Screening crystals of three elements for a specified band gap

The task is to find, among 10 crystals of three elements, a crystal with a band gap of 3.25 eV within 0.20 eV. We use mTASK in VASP and treat the candidates one by one. We take the crystal structures from relaxations carried out beforehand with r2SCAN. Before any calculation, we have the mean atomic mass of every candidate, as follows.

| candidate | mean atomic mass (u) |
|---|---|
| ZrHf3O8 (P-43m) | 62.9 |
| TlAgS (Pnma) | 114.8 |
| Cd3HgS4 (Pm-3m) | 83.3 |
| In5Sb4As (R3m) | 113.6 |
| Si5SnAs8 (Pm) | 61.3 |
| InCuSe2 (I-42d) | 84.1 |
| ZnCd2Te3 (P3m1) | 112.2 |
| Li2PtH6 (Fm-3m) | 23.9 |
| Al3InP4 (Pmm2) | 40.0 |
| Al3InSb4 (Pmm2) | 85.4 |

The choice of the next candidate follows a trend seen in earlier results for crystals of three elements: a higher mean atomic mass mostly comes with a smaller band gap.

The first candidate is Li2PtH6, and its band gap comes out as 5.24 eV.

Since the result exceeds the target, the next candidate has a higher mean atomic mass. We take Si5SnAs8 (61.3 u) and find 0.00 eV.

A linear estimate from the last two results places the target near a mean atomic mass of 38.1 u. We take Al3InP4, the closest of those left at 40.0 u, and obtain 2.66 eV.

After three runs, the search ends without a match. The results so far, together with the rule that guides the search, place the wanted crystal at a mean atomic mass between 23.9 u and 40.0 u, but none of the untried candidates falls in that range. The closest result belongs to Al3InP4, at 2.66 eV.